A crystal with a set Grüneisen parameter, chosen from crystals of space group P-4m2

This section searches 11 crystals of space group P-4m2 for one whose Grüneisen parameter is 0.36, within 0.04. Each candidate is calculated in turn with PET-OMAD-S in UPET. Earlier calculations provide the shear modulus for every candidate, as listed in the table.

```
candidate   shear modulus (GPa)
Ga4AsP3                   43.30
In4AsP3                   29.83
MgZnSe2                   19.15
Li2ZnCdAs2                34.98
ZnBeTe2                   31.27
LuYNi2Sb2                 55.30
LuYPt2Sb2                 52.85
Al4AsP3                   40.83
Cd4Se3S                   14.98
AlBN2                    166.51
Ti2NiPtGe2                74.00
```

In earlier results for crystals of space group P-4m2, a larger Grüneisen parameter is mostly found together with a higher shear modulus. This helps in picking the next candidate.

AlBN2 is calculated first. Its Grüneisen parameter is 0.96. The result is too high. Turning to a lower shear modulus, the next candidate is Ti2NiPtGe2 (74.00 GPa), which gives 1.40. With Ti2NiPtGe2, the result moved in the wrong direction, so the shear modulus does not fully determine the outcome. The search continues from here. With the value too high, a candidate with a lower shear modulus follows. Cd4Se3S, whose shear modulus is 14.98 GPa, gives 0.39. This is the crystal sought, since its result meets the target of 0.36.